This page records a search among 13 crystals of three elements for a maximum zone-centre phonon frequency without LO shift of 391.6 cm⁻¹ (tolerance 40.0 cm⁻¹). Each candidate was calculated individually with r2SCAN as implemented in VASP 6.6.1.

Earlier calculations provide the mean nearest-neighbour distance for every candidate, as given in the following table.

\begin{tabular}{lrr}
\hline
candidate & structure & mean nearest-neighbour distance (Å) \\
\hline
InAgSe2 & I-42d & 2.621 \\
Si3Ge2Sn & P3m1 & 2.410 \\
ScGa5N6 & P-4m2 & 1.970 \\
Cs2PdCl4 & P4/mmm & 2.672 \\
CaHfO3 & cubic perovskite & 2.202 \\
SiPbAs2 & I-42d & 2.524 \\
YInAu2 & Heusler & 3.011 \\
Si2CO6 & C2 & 1.483 \\
PtSnS4 & P2/m & 2.422 \\
MgCdS2 & R3m & 2.471 \\
K2PtC2 & P-3m1 & 2.105 \\
KLuS2 & R-3m & 2.824 \\
ScNbO4 & Cmmm & 1.997 \\
\hline
\end{tabular}

In earlier results for crystals of three elements, crystals with a larger mean nearest-neighbour distance have mostly shown a lower maximum zone-centre phonon frequency without LO shift. This observation is used to choose among the candidates.

The value obtained for CaHfO3, the starting candidate, is 636.1 cm⁻¹. The value lies above the target. Si3Ge2Sn, whose mean nearest-neighbour distance is larger at 2.410 Å, is therefore calculated next and gives 470.8 cm⁻¹. Linear estimate from the last two results: a mean nearest-neighbour distance of about 2.510 Å. The closest remaining candidate is SiPbAs2, at 2.524 Å. It gives 398.5 cm⁻¹. The result falls within the tolerance, so this crystal is the one that was looked for, and the search ends after three runs.